Calculations with PBEsol in GPAW 26.7.0, performed for one candidate at a time, were used to find which of 12 films with (110) faces has an electron affinity of 2.3 eV, within 0.1 eV.

As a starting point, the following table gives the mean nearest-neighbour distance of each candidate from earlier calculations.

| candidate | crystal structure | film | mean nearest-neighbour distance (Å) |
|---|---|---|---|
| ZnO(110) | zinc blende | 6.5 Å | 1.8993 |
| LiI(110) | rock salt | 6.3 Å | 2.8772 |
| CsCl(110) | rock salt | 7.3 Å | 3.3854 |
| SrF2(110) | fluorite | 14.3 Å | 2.4538 |
| AlAs(110) | zinc blende | 4.0 Å | 2.4003 |
| InSb(110) | zinc blende | 6.9 Å | 2.8146 |
| Cs5I2Cl3(110) | – | 14 Å, I at the surface | 3.5301 |
| BeSe(110) | zinc blende | 9.1 Å | 2.1863 |
| Na3Bi(110) | Fm-3m | 5.4 Å | 3.1355 |
| GaCuSe2(110) | I-42d | 4.0 Å | 2.3491 |
| ZrHfO4(110) | I4_1/a | 3.6 Å | 1.9811 |
| Cs2RbI3(110) | I4/mmm | 15.1 Å | 3.6909 |

Guided by earlier results for films with (110) faces, candidates were chosen on the basis that a larger mean nearest-neighbour distance mostly goes with a smaller electron affinity among them. We began with ZrHfO4(110), whose electron affinity comes out as 2.5 eV. With the value above the target, we turned to BeSe(110), whose mean nearest-neighbour distance is larger at 2.1863 Å, giving 3.9 eV. This step, to BeSe(110), went against the rule of thumb, indicating that the mean nearest-neighbour distance alone does not decide. The search was continued. Being too high, the value calls for a larger mean nearest-neighbour distance. For LiI(110), with 2.8772 Å, the result is 2.2 eV. This crystal is therefore the one sought, and the search ended after three runs.